We sought the strain along [1-100] under uniaxial stress at which the uniaxial stress of SnSe2 (CdI2 type) reaches −0.731 GPa, within 0.200 GPa, using rev-vdW-DF2 calculations in CP2K. Runs can be carried out only at -2, -1, +1 and +2 %, with no intermediate settings.

The first run, at +1 %, gives 0.786 GPa. So far the value is too high. It is known that more stretching needs more tensile stress, and the search therefore continues with −2 %, for which we obtain −1.687 GPa. A straight line through the last two runs reaches the target at about −0.8 %. The nearest available setting is −1 %, which gives −0.827 GPa. The value is within the tolerance, which ends the search.